For ZnO (P4_2/mnm), the pressure that brings the maximum zone-centre phonon frequency without LO shift to 570.1 cm⁻¹ within 1.0 cm⁻¹ was sought through calculations with SevenNet-l3i5 in SevenNet 0.13.0. Calculations can be performed only at the following settings: 0, 1.5, 3, 4.5 and 6 GPa.

The first run, at 0 GPa, gave 541.6 cm⁻¹. With the first run placed at the end of the range and its value found to be too low, the settings on one side were excluded. The calculation at 3 GPa followed and gave 557.0 cm⁻¹. A straight line through the last two runs reaches the target at about 5.6 GPa. The nearest available setting, 6 GPa, gave 570.4 cm⁻¹. This result is within the tolerance, so the search was concluded.